## Adjustment of pressure to meet a volume per atom specification for AlCuIr (C2/m)

To find the pressure that brings the volume per atom of AlCuIr (C2/m) to 12.72 Å³ (within 0.02 Å³), a series of r2SCAN calculations was run in VASP. Only the following settings can be checked: 0, 2, 4 and 8 GPa.

First, at 0 GPa: 13.20 Å³. Current result: too high. It is known that pressure lowers the volume per atom. That points to 4 GPa, which gives 12.95 Å³.

On a linear estimate the target lies at about 7.7 GPa. Running at the nearest available setting, 8 GPa, yields 12.73 Å³. That is within tolerance of the target, so the search stops here.